The question is which of 14 films that contain silicon reaches an ionisation energy of 3.5 eV, give or take 0.1 eV. Each candidate gets its own r2SCAN calculation in the unnamed plane-wave code. The table below collects the mean nearest-neighbour distance of the candidates, as found in earlier calculations.

| candidate | crystal structure | film | mean nearest-neighbour distance (Å) |
|---|---|---|---|
| Ag2HgSiTe4(100) | I-42m | 9.4 Å | 2.6055 |
| WSiO4(110) | I4_1md | 4.3 Å | 1.7187 |
| SrCu2SiS4(100) | I-42m | 15.3 Å | 2.2802 |
| MgSiP2(110) | I-42d | 12.2 Å | 2.2921 |
| ThSiO4(110) | I4_1/amd | 5.0 Å | 1.7530 |
| MgSiO3(11-20) | R-3 | 9.4 Å | 1.7738 |
| MgSiN2(11-20) | P3m1 | 10.8 Å | 1.7627 |
| Mg4SiGe(101) | P4/mmm | 7.2 Å | 2.7087 |
| CeCo2Si2(100) | I4/mmm | 3.9 Å | 2.1757 |
| SnSiO4(110) | C222_1 | 15.4 Å | 1.6807 |
| Ag2SiTe3(010) | Cmc2_1 | 7.6 Å | 2.5582 |
| HfSi4C5(100) | I-4 | 10.6 Å | 1.8705 |
| SnGeSiC(11-20) | R3m | 7.5 Å | 2.0440 |
| SiGeN2O(100) | P2_1 | 14.3 Å | 1.6798 |

So to pick the next candidate, we lean on what earlier results show for films that contain silicon: those with a larger mean nearest-neighbour distance mostly have a lower ionisation energy.

Starting with SnGeSiC(11-20), the result is 4.7 eV.

Too high. Next is SrCu2SiS4(100), whose mean nearest-neighbour distance is larger at 2.2802 Å, and it gives 4.9 eV.

So SrCu2SiS4(100) took us further from the target, even though mean nearest-neighbour distance said otherwise. Mean nearest-neighbour distance is only a rough guide, and the search continues. Since the result is above the target, we pick Ag2HgSiTe4(100) with its larger mean nearest-neighbour distance of 2.6055 Å. That gives 5.4 eV.

So Ag2HgSiTe4(100) took us further from the target, even though mean nearest-neighbour distance said otherwise. Mean nearest-neighbour distance is only a rough guide, and the search continues. Since the result is above the target, we pick Mg4SiGe(101) with its larger mean nearest-neighbour distance of 2.7087 Å. That gives 3.4 eV.

So the search stops here: this crystal is the one, found after four runs.